For ZrV2 (cubic Laves), we search for the biaxial strain in the (001) plane that brings the density of states near the Fermi level to 1.931 states/eV per atom, within 0.010 states/eV per atom. Each run uses r2SCAN in VASP. Only the settings -3.6, -2.4, -1.2 and 0 % are available for a run, and the search stays within them.

The search begins at 0 %, which gives 2.070 states/eV per atom. The search starts at the end of the available range, but the value there is too high. As a result, every remaining candidate lies on one side, and -1.2 % comes next. It yields 2.043 states/eV per atom. Still not far enough, so the search moves further to -2.4 %, which gives 1.935 states/eV per atom. This lies within the tolerance, so the search stops after three runs.